Shear strain between [001] and [010] as a control on the mean nearest-neighbour distance of TaMo3As4 (Cmc2_1)

The task: find the shear strain between [001] and [010] at which TaMo3As4 (Cmc2_1) has a mean nearest-neighbour distance of 2.5285 Å, within 0.0008 Å. We calculate with PET-MAD-S 1.6 in UPET. Runs are available at 0, +2.25, +4.5 and +6.75 % and at no other setting, so the answer must be one of these.

The first run, at 0 %, gives 2.5359 Å.

Our first choice is the setting at one end of the range, and the result is too high. Only one side is left to search. We continue with +4.5 %, which gives 2.5285 Å.

This is within the tolerance, so the search stops here.